This part of the work searches over pressure for LiScS2 (R-3m) until its band gap matches 0.98 eV to within 0.02 eV, using PBEsol calculations in GPAW 26.7.0. Runs are only possible at 0, 2, 4 and 8 GPa.

First up is the run at 0 GPa, which gives 1.34 eV. A value that is too high from the very end of the range narrows things down to one side. Our next run therefore used 2 GPa, and it returned 1.26 eV. A straight line through the last two runs reaches the target at about 9.0 GPa. The nearest setting we can use is 8 GPa, which gives 0.98 eV. This meets the target of 0.98 eV within the tolerance, and the search is finished.